# Dependence of the mean nearest-neighbour distance of Si3Ge4Sn (P-43m) on the biaxial strain in the (001) plane

The aim is to find the biaxial strain in the (001) plane at which the mean nearest-neighbour distance of Si3Ge4Sn (P-43m) reaches 2.489 Å, within 0.002 Å. Calculations with PBE in CP2K are used to answer this. Calculations are available only at the settings -2, -1, 0, +1 and +2 %.

At 0 %, the first calculation yields 2.479 Å. The value so far is too low. Since stretching a crystal usually moves its atoms apart, the next run used +2 %, which gave 2.498 Å.

A straight line fitted to the previous two runs crosses the target at about +1.1 %. The next calculation uses the closest available setting, +1 %, and yields 2.489 Å. The result falls within the tolerance, which ends the search after three runs.